Calculations with PBEsol in Quantum ESPRESSO determine which pressure brings the mean nearest-neighbour distance of ZrRuPb2O6 (Fm-3m) to 2.1348 Å, within 0.0010 Å. For this search, runs are limited to 0, 2, 4 and 8 GPa.

A first calculation at 0 GPa gives 2.1466 Å.
So far the result is too high. It is known that pressure usually brings the atoms closer together. The next setting is therefore 4 GPa, and it yields 2.1322 Å.
The results at 0 GPa and 4 GPa bracket the target. The next run, at 2 GPa, gives 2.1393 Å.
Between 2 GPa and 4 GPa there is no further setting, and the target of 2.1348 Å lies between their two results. Neither result is within the tolerance. The best available result is 2.1322 Å for 4 GPa. A straight line through both results crosses 2.1348 Å at about 3.3 GPa.